We look for the share of Te replaced by Se that brings the lattice parameter b of ZnBe2CdTe4 (Cm) to 3.9467 Å (tolerance 0.0200 Å), calculating with PBEsol in the unnamed code. Calculations can be done at 0, 25, 50, 75 and 100 % and at no other setting.

We start at 100 % and get 3.8411 Å.
Too low on the first run, at the edge of the range. Only one direction is left to search. With 50 %, the result is 4.0030 Å.
Drawing a straight line through the last two results gives roughly 67 %. The nearest setting we can use is 75 %, and it gives 3.9361 Å.
Close enough to the target of 3.9467 Å. The search ends after three runs.